The question was at which pressure the maximum atomic spin moment of Cr2HF (P-4m2) reaches 2.51 μB, within 0.04 μB. I answered it with PBE calculations in VASP 6.6.1. Runs are possible at 0, 1.5, 3 and 6 GPa and at no setting in between.

Starting at 0 GPa, the calculation gave 2.60 μB.

After the first result came back too high at an end of the range, the search could only go one way. 3 GPa was next in line and returned 1.93 μB.

With the target between the values at 0 GPa and 3 GPa, the next setting was 1.5 GPa, which gave 2.51 μB.

Since that falls inside the tolerance, no further runs were needed. In total it took three runs.